Question: which of 12 crystals of three elements reaches an effective hole mass of 1.6 mₑ, to within 0.1 mₑ? Candidates are run one after another with GLLB-SC in GPAW. The structures used here come from an earlier relaxation with PBEsol.

Here is the minimum direct gap for each candidate, taken from earlier calculations.

```
candidate        minimum direct gap (eV)
Si5SnC6 (Cm)                        2.19
Ga3AlN4 (Pm)                        3.92
Al2InAs3 (Imm2)                     2.10
ZnCdSe2 (P3m1)                      1.61
ZnCd3Te4 (P3m1)                     1.44
SnSiO4 (Cmmm)                       4.49
ZnSiO3 (Imm2)                       4.64
ZnGeO3 (R-3)                        4.58
RbLiS (P4/nmm)                      6.15
Zn3BeS4 (P3m1)                      4.33
Si3GeO8 (P2/m)                      6.37
CdSiAs2 (I-42d)                     1.32
```

Earlier results for crystals of three elements show that those with a larger minimum direct gap mostly have a larger effective hole mass. This helps decide which candidate to try next. A first calculation for ZnCdSe2 gives an effective hole mass of 0.3 mₑ. Too low. We move to a larger minimum direct gap and try ZnSiO3 (4.64 eV), which gives 1.1 mₑ. Since that is too low, we pick RbLiS, whose minimum direct gap is larger at 6.15 eV. Its result is 1.3 mₑ. The result is below the target, so the next candidate should have a larger minimum direct gap. Si3GeO8, with 6.37 eV, comes out at 1.6 mₑ. This crystal is the one we were after, and the search ends.